Biaxial strain in the (001) plane as a route to a target volume per atom in Hf2Ti2CN3 (Cm)

For Hf2Ti2CN3 (Cm), we seek the biaxial strain in the (001) plane at which the volume per atom comes to 11.24 Å³ within 0.02 Å³, using PBE calculations in SIESTA. Calculations are available only at -0.8, 0, +0.8 and +1.6 %, so the answer must be chosen from these settings.

The first run, at 0 %, gives 10.98 Å³.

The value so far is too low. Since stretching a crystal usually gives it more volume, the next run uses +0.8 %, which gives 11.10 Å³.

A straight line through the last two runs reaches the target near +1.73 %. The nearest available setting, +1.6 %, gives 11.23 Å³.

The result is within the tolerance, which ends the search after three runs.